Search over biaxial strain in the (0001) plane for a prescribed mean nearest-neighbour distance in NbN (NiAs type)

The aim is to find the biaxial strain in the (0001) plane at which the mean nearest-neighbour distance of NbN (NiAs type) equals 2.2003 Å to within 0.0030 Å. Calculations were performed with PET-MAD-S 1.6 in UPET. Calculations are available only at -2.4, -1.2, 0, +1.2 and +2.4 %.

The first run, at 0 %, gives 2.2146 Å.

Because stretching a crystal usually moves its atoms apart and the present value is too high, setting -1.2 % was taken next. It gave 2.2004 Å.

This value lies within the tolerance of the target, and the search stops here.